Finding the pressure that gives Si3GeO8 (P3) a target band gap

We want to find the pressure that brings the band gap of Si3GeO8 (P3) to 5.605 eV, give or take 0.010 eV, using r2SCAN in GPAW. Runs can be done at 0, 1.5, 3 and 6 GPa, but not at any setting in between or beyond.

The search begins at 0 GPa, with a result of 5.515 eV. The value from the first run, taken at one end of the settings, is too low. Settings on one side are all that is left to try. Next comes 1.5 GPa, giving 5.578 eV. That moved in the right direction without getting there, so we go on to 3 GPa and get 5.631 eV. We stop here without a hit. The results for 1.5 GPa and 3 GPa bracket 5.605 eV, and no setting lies between these two. Neither is within the tolerance. The closer one is 3 GPa, giving 5.631 eV, and a straight-line estimate puts the target at about 2.3 GPa.